Goal: a band gap of 5.438 eV, within 0.200 eV, among 12 crystals that contain tin. One candidate per run, calculated with HSE06@PBE in GPAW. All calculations use structures relaxed earlier with PBE.

Each candidate is listed with its known mean atomic mass:

```
candidate	mean atomic mass (u)
GeSnSb4S8 (Cm)	66.78
SiGe3SnPbN8 (Pm)	48.85
SrSn2PbO6 (I-42m)	62.82
Si2GeSnO8 (R3m)	31.29
Sr3CaHg2Sn2 (P-4m2)	117.69
ZrSi2SnO8 (P1)	32.84
Si6GeSnO16 (Fmmm)	25.66
Si2Ge3Sn (Imm2)	65.46
KTlSnF6 (P3m1)	52.91
HfZn2SnO6 (R3)	52.40
MgSnB2O6 (R-3)	26.06
SrAl2SnO6 (P-3m1)	35.63
```

Within crystals that contain tin, candidates with a higher mean atomic mass have mostly shown a smaller band gap in earlier results, which directs the selection. Si2Ge3Sn comes first and gives 0.755 eV. To raise the result, Si6GeSnO16 is tried, with a lower mean atomic mass of 25.66 u. It gives 5.297 eV. The crystal therefore meets the target 5.438 eV, which completes the search.